# Crystals that contain nickel: search for a given volume per atom

Goal: find among 14 crystals that contain nickel a crystal whose volume per atom is 12.936 Å³, within 0.400 Å³. Each candidate was calculated separately with PBE in GPAW. For each candidate, the mean atomic mass was known beforehand:

| candidate | structure | mean atomic mass (u) |
|---|---|---|
| AlNiRuW | F-43m | 92.6 |
| NiC | rock salt | 35.4 |
| NiPtRu2 | P3m1 | 114.0 |
| YNi2 | cubic Laves | 68.8 |
| Ni2W | I4/mmm | 100.4 |
| Co4NiPtRu2 | P2/m | 86.5 |
| InNiAu2Sn | P3m1 | 137.2 |
| Co2NiIr | P3m1 | 92.2 |
| Ni2Pt2RuSi4 | P3m1 | 80.1 |
| In8NiAu | C222 | 117.4 |
| NiCuAgSn | F-43m | 87.2 |
| CoNiSiGe | P2_1/m | 54.6 |
| NiPdGe | P3m1 | 79.2 |
| Fe5Ni3 | Im-3m | 56.9 |

The choice followed earlier results for crystals that contain nickel, in which a higher mean atomic mass was mostly accompanied by a larger volume per atom.

First calculated was AlNiRuW, with a volume per atom of 13.648 Å³. The value was above the target. We moved to a lower mean atomic mass and took NiCuAgSn (87.2 u), which gave 15.603 Å³. This went the wrong way for NiCuAgSn, contrary to the rule of thumb. Clearly the mean atomic mass did not account for everything, and the search continued. Since the result was too high, we chose YNi2, with a lower mean atomic mass (68.8 u). Its result was 15.419 Å³. This was too high, so a crystal with a lower mean atomic mass came next: CoNiSiGe, whose mean atomic mass is 54.6 u. It gave 12.761 Å³. This crystal met 12.936 Å³, which ended the search after four runs.